Here, PBE calculations in VASP locate the strain along [001] under uniaxial stress that gives HfPtSi (half-Heusler) a mean nearest-neighbour distance of 2.6481 Å to within 0.0004 Å. Runs are possible at 0, +1, +2 and +3 % only.

Starting at 0 %, the calculation gives 2.6398 Å. The current value is too low. It is known that stretching a crystal usually moves its atoms apart. This points the search to +2 %, and the run there gives 2.6450 Å. A straight line through the last two runs reaches the target at about +3.2 %. The nearest available setting is +3 %, and it gives 2.6479 Å. This meets the target of 2.6481 Å within the tolerance, so no further run follows.